# Finding the pressure that gives FeS2 (Pa-3) a chosen Young's modulus

We want to find the pressure at which FeS2 (Pa-3) has a Young's modulus of 446.26 GPa, give or take 4.00 GPa. To do so, we run calculations with PBEsol in VASP. The calculations can only be carried out at a fixed set of settings, namely 0, 5, 10, 15 and 20 GPa.

We begin at 10 GPa, which gives 410.80 GPa.
Since the result lies below the target and one run says nothing about the trend, a second run follows at 5 GPa. The result is 385.11 GPa.
Following a straight line through the latest two runs leads to roughly 16.9 GPa. At 15 GPa, the closest setting, the value is 434.63 GPa.
The result has moved toward the target but has not reached it, so we continue to 20 GPa and get 456.75 GPa.
The target of 446.26 GPa falls in the gap between two neighbouring settings, 15 GPa and 20 GPa. Both results stay outside the tolerance, so no setting qualifies. The best available is 20 GPa, giving 456.75 GPa, while a straight-line estimate between the two points to about 17.6 GPa.